The mean nearest-neighbour distance of Sn9Pb (C2) is to be brought to 3.0112 Å, within 0.0040 Å, by adjusting the pressure. All runs use PET-OMat-S in UPET 0.3.1. Calculations are available only at the following settings: 0, 1, 2 and 4 GPa.

Starting at 0 GPa, the value obtained is 3.0842 Å. At this stage the result is too high. It is known that pressure usually brings the atoms closer together. The search therefore moves to 1 GPa, where the value is 3.0642 Å. From the last two runs, a linear estimate puts the target at approximately 3.6 GPa. The nearest setting that can be used is 4 GPa, which gives 3.0112 Å. This lies within the tolerance, and the search ends here.